The question was which of 10 films that contain ruthenium had a surface energy of 1.244 J/m², within 0.040 J/m². The surface energy was calculated for one candidate at a time with CHGNet 0.3.0 in the chgnet package.

Values of mean nearest-neighbour distance from earlier calculations were available for all candidates and are given below.

| candidate | crystal structure | film | mean nearest-neighbour distance (Å) |
|---|---|---|---|
| NiRu(11-20) | R-3m | 7.8 Å | 2.491 |
| RuO2(001) | rutile | 9.3 Å | 1.904 |
| TiRuO4(010) | Cmmm | 13.3 Å | 1.917 |
| ZrRuN2(11-20) | R-3m | 8.3 Å | 2.077 |
| CeRuPO(100) | P4/nmm | 4.0 Å | 2.263 |
| TiTaCoRu(110) | P4mm | 8.6 Å | 2.476 |
| NbAlRu2(110) | P4/mmm | 6.5 Å | 2.598 |
| RuP2(110) | Pnnm | 7.7 Å | 2.270 |
| RuWO5(010) | Amm2 | 3.9 Å | 1.881 |
| FeRu(110) | CsCl type | 4.2 Å | 2.447 |

Among films that contain ruthenium, a larger mean nearest-neighbour distance had mostly gone with a higher surface energy in earlier results. The choice was guided by this. The calculation for RuWO5(010), the starting candidate, gave 0.357 J/m². A candidate with a larger mean nearest-neighbour distance was needed because the result was too low. FeRu(110), with 2.447 Å, gave 1.264 J/m². With this result the crystal sought was found, and no further candidates were calculated.